The pressure at which Ca2N (R-3m) attains a prescribed product of resistivity and mean free path

We search for the pressure that gives Ca2N (R-3m) a product of resistivity and mean free path of 31.20 ×10⁻¹⁶ Ω m² within 0.20 ×10⁻¹⁶ Ω m². The product of resistivity and mean free path is calculated with PBEsol in SIESTA. Before these calculations, the structures were relaxed with PBE. Only the settings 0, 1.5, 3 and 4.5 GPa are available for calculation.

At 0 GPa, the first run yields 32.48 ×10⁻¹⁶ Ω m². A value that is too high at the end of the range leaves only one direction open. This was the case for the first run. The next run used 3 GPa. The calculation gave 30.18 ×10⁻¹⁶ Ω m².

A linear estimate gives about 1.7 GPa. The nearest setting that can be used is 1.5 GPa. It gives 31.15 ×10⁻¹⁶ Ω m². This is within the tolerance. The search is complete.

The runs described above are summarized below in the order in which they were performed.

```json
[
  {"pressure (GPa)": 0, "resistivity × mean free path (×10⁻¹⁶ Ω m²)": 32.48},
  {"pressure (GPa)": 3, "resistivity × mean free path (×10⁻¹⁶ Ω m²)": 30.18},
  {"pressure (GPa)": 1.5, "resistivity × mean free path (×10⁻¹⁶ Ω m²)": 31.15}
]
```